At which biaxial strain in the (0001) plane the in-plane stress of Ga3InSb4 (P3m1) reaches -3.617 GPa, within 0.300 GPa, is determined below by a series of PBEsol calculations in VASP. The available runs are restricted to the settings -3, -1.5, +1.5 and +3 %.

A first calculation at -1.5 % gives -1.694 GPa.

It is known that more stretching needs more tensile stress. With the present value too high, the appropriate next setting is -3 %, and it gives -3.581 GPa.

This meets the target within the tolerance, and the search is concluded.